For GaAlN2 (R3m), I want to know at which biaxial strain in the (0001) plane the band gap equals 2.44 eV to within 0.02 eV. I run FLEUR with PBE at a series of settings to find out. My runs are restricted to 0, +1, +2 and +3 %.

I started at 0 %, which gives 2.53 eV. Since the first value, taken at one end of the available settings, was too high, the remaining candidates all lie on a single side. Next comes +2 %, and it gives 2.31 eV. The linear estimate from the last two runs is about +0.8 %. At +1 %, the nearest setting I can use, the result is 2.45 eV. Since this is within the tolerance, no further runs were needed.